Aim of these runs: find the pressure at which the density of ZrTiSn2O6 (P4mm) comes to 6.002 g/cm³ within 0.030 g/cm³. Method: PBE, program: VASP 6.6.1. I can only run the calculations at 0, 2, 4 and 8 GPa.

Run 1, at 4 GPa, gives 5.787 g/cm³.
The value so far is too low. Since pressure raises the density, I moved to 8 GPa, which gives 5.987 g/cm³.
The run at 8 GPa gives 5.987 g/cm³, which meets the target. I stop here after two runs.